# Finding the biaxial strain in the (0001) plane that gives AlInO3 (P6_3/mmc) the wanted in-plane stress

The aim is to find the biaxial strain in the (0001) plane at which AlInO3 (P6_3/mmc) reaches an in-plane stress of -2.993 GPa, to within 0.600 GPa. We use MACE-MPA-0 calculations, run in MACE. The settings we can compute are limited to -2, -1, +1 and +2 %.

The first run, at +2 %, gives 5.540 GPa. So far the result is too high. We know that more stretching needs more tensile stress, and that points the search toward +1 %. The run with +1 % gave 2.935 GPa.

A linear estimate based on the last two runs gives about -1.3 %. The closest available choice is -1 %, which yields -3.286 GPa. This meets the target of -2.993 GPa within the tolerance, so no further runs are needed.